Search log for Ni2SiGe (Pmn2_1): which thickness of a film with (100) faces gives a work function of 4.69 eV, with a tolerance of 0.01 eV? Each point is an LDA calculation in CP2K. No relaxation was part of these runs. The structures had already been relaxed with PBEsol. Of all possible settings, only 5, 6.7, 8.4 and 10.1 Å can be used in a run.

First run at 8.4 Å: 4.74 eV. That is too high, and one run does not show which way to move, so a second run goes at 10.1 Å. It gives 4.75 eV. Next comes 6.7 Å, on the other side, because the previous step led away from the target. It yields 4.69 eV. This meets the tolerance. Search finished.